We want the share of S replaced by P at which ZnS (zinc blende) has a lattice parameter a of 5.367 Å. A deviation of up to 0.001 Å is acceptable. The calculations use PBEsol in VASP. Runs are possible only at the settings 0, 6.25, 12.5 and 25 %.

A first calculation at 0 % yields 5.359 Å. A first result below the target at the outermost setting leaves only one direction open. The search therefore turns to 6.25 % and finds 5.360 Å. The direction is correct. The step was too small, so we try 25 %. This gives 5.367 Å. This is within the tolerance. The search ends here.